A target minimum optical phonon frequency among crystals of space group Imm2

There are 12 candidates, all crystals of space group Imm2. The goal is a minimum optical phonon frequency of 24.92 cm⁻¹, with a tolerance of 2.00 cm⁻¹. Calculations use PBE in the unnamed code, one crystal at a time.

The bulk modulus of every candidate is known from earlier calculations. It is listed below.

```
candidate,bulk modulus (GPa)
In5AsP4,57.09
Ga5AsP4,73.36
ZnCd4Te5,36.39
Si4Ge4SnC,77.88
SrZrGa2Ag2,64.55
HfPtSe2S2,36.67
Al2GaSb2As,52.08
In3As2P,51.86
ZnCd4S5,55.79
TiNb3N4,296.23
ScInTeS2,12.37
Al2GaAs3,65.15
```

Earlier results cover crystals of space group Imm2. In these, the minimum optical phonon frequency is mostly higher where the bulk modulus is higher. The search uses this as a guide. The first candidate is Al2GaSb2As. Its minimum optical phonon frequency comes out at 64.76 cm⁻¹. That is too high. The next candidate has a lower bulk modulus: ZnCd4Te5, at 36.39 GPa. It gives 30.32 cm⁻¹. The result is too high. Next is ScInTeS2, with a lower bulk modulus (12.37 GPa). It gives 24.36 cm⁻¹. This is the crystal sought. The search ends after three runs.